# Dependence of the volume per atom of WMoTeS3 (P3m1) on biaxial strain in the (0001) plane

This section determines, by PBE+D3(BJ) calculations in VASP 6.6.1, the biaxial strain in the (0001) plane for which the volume per atom of WMoTeS3 (P3m1) is 19.29 Å³, within 0.09 Å³. The admissible settings for a run are limited to -3, -1.5, 0, +1.5 and +3 %.

The first run, at 0 %, gives 18.85 Å³. At this stage the result was too low. It is known that stretching a crystal usually gives it more volume. Accordingly, the search moved to +1.5 %, where the calculated value was 19.32 Å³. As this is within the tolerance of the target value, no further runs were made. The search required two runs.